This entry records the search for the pressure at which the lattice parameter a of IrO2 (rutile) reaches 4.4203 Å, within 0.0020 Å. Each run is a PBEsol calculation performed in GPAW. Calculations are available only at the following settings: 0, 2, 4 and 8 GPa.

The search begins at 0 GPa, where the result is 4.4669 Å.

So far the result is too high. It is known that pressure usually shortens the lattice parameters. The search therefore moves to 2 GPa, which yields 4.4545 Å.

A linear estimate based on the last two results places the target near 7.5 GPa. The closest setting that can be used is 8 GPa, and it yields 4.4190 Å.

The result is within the tolerance, so no further run is needed. In total, three runs were made.